A step-by-step search among crystals of space group C2 for a target band gap

Here is our question. Which of 13 crystals of space group C2 has a band gap of 3.87 eV, within 0.20 eV? We calculate the band gap for one candidate at a time, using LDA in GPAW. The structures used here were not relaxed with the same method. They were relaxed beforehand with PBEsol.

The table below lists the mean atomic mass of every candidate. These values are already known.

```
candidate     mean atomic mass (u)
ZrTiO4                       33.85
Nb2ZnCdSe7                   83.31
MgGePb2N4                    70.92
Al2BBiO6                     36.97
Li2Ga2TeO3                   41.12
TiGeO4                       30.75
Ti4GeSnO12                   31.93
Ti2GeO6                      29.37
Al2GaIn2As5                  72.79
Ta3Si2Ge4                    98.84
Cd2Ge2BiAs2P                 94.98
AlGa3InAs5                   72.56
TaNbP2                       83.95
```

For crystals of space group C2, a higher mean atomic mass mostly goes with a smaller band gap. Earlier results show this. It helps us pick the next candidate.

First we calculate ZrTiO4. The result is 3.51 eV. The value lies below the target. The next candidate should have a lower mean atomic mass. TiGeO4 has 30.75 u, and it gives 3.97 eV. This crystal is the one we wanted. The search ends after two runs.